**Screening of crystals that contain titanium for a given transverse speed of sound**

Target: transverse speed of sound of 3.2 km/s (tolerance 0.1 km/s). Candidates: 8 crystals that contain titanium. Method: SevenNet-0, SevenNet, one candidate per run.

Values of the mean nearest-neighbour distance, known from earlier calculations, are:

```
candidate             mean nearest-neighbour distance (Å)
HfTi2NbO8 (Pmmm)                                   2.0079
TiSiO4 (Fmmm)                                      1.6903
Ti2Ta2NbRu5 (P4/mmm)                               2.7090
HfTiCO (P4/mmm)                                    2.2108
BaSrHfTiO6 (Pmm2)                                  2.1321
Hf2Ti2NbC2N3 (Imm2)                                2.2004
TiNb3CN3 (R3m)                                     2.1806
TiNbRuMo (F-43m)                                   2.7415
```

Trend used for selection, valid for crystals that contain titanium: a larger mean nearest-neighbour distance usually goes with a lower transverse speed of sound, according to earlier results. Hf2Ti2NbC2N3 is calculated first. Result: 3.8 km/s. The result exceeds the target. The next choice, Ti2Ta2NbRu5, has a larger mean nearest-neighbour distance of 2.7090 Å and gives 1.7 km/s. The result falls short of the target. The next choice, HfTiCO, has a smaller mean nearest-neighbour distance of 2.2108 Å and gives 3.2 km/s. This crystal is the one that was looked for.